Using PBEsol in GPAW, we look for the share of Zn replaced by Cd at which ZnTe (zinc blende) reaches a maximum zone-centre vibration frequency of 161 cm⁻¹, allowing 4 cm⁻¹ either way. Only a fixed set of settings is available for runs, namely 0, 25, 50, 75 and 100 %.

We start at 100 % and get 149 cm⁻¹. The first run already used the setting at one end of the range, and the result came out too low. That leaves only the settings on one side, so the next run uses 50 %, which gives 174 cm⁻¹. A straight line through the last two runs reaches the target at about 76 %. The nearest available setting is 75 %, which gives 168 cm⁻¹. So the target of 161 cm⁻¹ is bracketed by two neighbouring settings, 75 % and 100 %, without either being close enough. The closest result is 168 cm⁻¹, for 75 %. A linear estimate between the two puts the crossing at about 84 %.